Which of 8 crystals of space group Pm has a minimum direct gap of 0.7 eV within 0.1 eV is determined by LDA calculations in VASP 6.6.1, one candidate at a time.

The table lists the known mean atomic mass of every candidate.

```
candidate,mean atomic mass (u)
HfSi2N4,41.5
AlGaAsP,50.7
Mg3Cd5O8,47.7
YAlGa2N4,38.9
Al7GaAs8,53.6
Zn5CdHg2Se8,92.0
YAlGa2As4,69.4
YAlGa2P4,47.4
```

In crystals of space group Pm, earlier results link a higher mean atomic mass mostly to a smaller minimum direct gap. This trend guides which candidate comes next.

First, Zn5CdHg2Se8 is calculated: 0.3 eV.

Too low, so we move to a lower mean atomic mass: YAlGa2As4, with 69.4 u, gives 0.7 eV.

The result meets the target of 0.7 eV within tolerance, and the search ends with this crystal after two runs.